Search over share of Ge replaced by Si for a target lattice parameter a of MgGeN2 (Pna2_1)

Target: a lattice parameter a of 5.27 Å for MgGeN2 (Pna2_1), within 0.01 Å. Parameter: share of Ge replaced by Si. Method: SevenNet-l3i5+D3(BJ) in SevenNet. Calculations are available only at the following settings: 0, 25, 50, 75 and 100 %.

A first calculation at 75 % yields 5.33 Å. As the value is too high and one run gives no direction, a second calculation is performed at 25 %, with the result 5.45 Å. Since the step increased the deviation, the setting is moved to the other side, to 100 %, giving 5.27 Å. The result is within the tolerance, so no further runs are needed. Total: three runs.